The task is to find the strain along [001] under uniaxial stress that puts the density of MnFe2CoNi8 (P4/mmm) at 8.702 g/cm³, with a tolerance of 0.004 g/cm³. We calculate with PET-OMat-S, using UPET 0.3.1. The available settings are -4.5, -3, -1.5 and 0 %. There are no runs at any other setting.

We start at 0 %. That gives 8.669 g/cm³. Current value: too low. The physics says that stretching a crystal usually lowers its density, so the next setting is -3 %, and it yields 8.735 g/cm³. A straight line through the last two runs reaches the target at about -1.5 %. The nearest available setting is -1.5 %, which gives 8.704 g/cm³. This lies within the tolerance of the target, and the search is done.